Finding the share of Ge replaced by Si that gives Ge2CSO (Cc) a chosen volume per atom

Suppose we need the volume per atom of Ge2CSO (Cc) to be 17.3 Å³, within 0.1 Å³. We find the share of Ge replaced by Si that achieves this by calculating with PBE in VASP at one setting after another. Keep in mind that the search is limited to the settings 0, 25, 50, 75 and 100 %, because runs can only be carried out at these.

The first run, at 0 %, gives 18.2 Å³. With the starting setting at one extreme and its result too high, the remaining options all lay in one direction. Following that direction, 50 % was run next and gave 17.3 Å³. The value is within the tolerance, which completes the search after two runs.